# The volume per atom across crystals of four elements: locating a target value

The target is a volume per atom of 13.4 Å³ ± 0.2 Å³. Among 11 crystals of four elements, candidates are calculated one by one using MACE-MPA-0 (MACE).

Prior values of mean atomic mass for every candidate are given in the table below.

| candidate | mean atomic mass (u) |
|---|---|
| Zr2SnPb3O9 (Cm) | 71.1 |
| TiSnPb2O6 (Pm) | 67.7 |
| NbPb2SbO6 (Pmm2) | 72.5 |
| Ti5NiPd2Si8 (Pm) | 46.0 |
| GaInBi2O6 (P-3m1) | 69.8 |
| BaTi2SnO6 (P4/mmm) | 44.8 |
| Na3TaNb2O9 (P-3m1) | 38.6 |
| ZnCd2CuO4 (P3m1) | 52.2 |
| ZrNbWC3 (P3m1) | 67.3 |
| AlIn2BSb4 (Pm) | 94.3 |
| Ni3PdSiGe (P2_1/m) | 63.9 |

Previous results for crystals of four elements establish a tendency for the volume per atom to be larger where the mean atomic mass is higher. The search makes use of this.

Initial candidate: ZrNbWC3, with 11.5 Å³. The result is too low. Next is a crystal with a higher mean atomic mass: NbPb2SbO6, with 72.5 u. It gives 16.7 Å³. Assuming a straight line through the last two results, the target lies at a mean atomic mass of about 69.2 u. GaInBi2O6 (69.8 u) is closest and yields 15.3 Å³. This is above the target, so the next candidate has a lower mean atomic mass: TiSnPb2O6 (Pm), with a mean atomic mass of 67.7 u. It gives 13.7 Å³. Over four runs, the search yields no match. A mean atomic mass between 67.3 u and 67.7 u is indicated for the sought crystal by the data obtained and by the search rule. Among the untried candidates, none lies within these bounds. TiSnPb2O6 (Pm) gives the closest result, 13.7 Å³.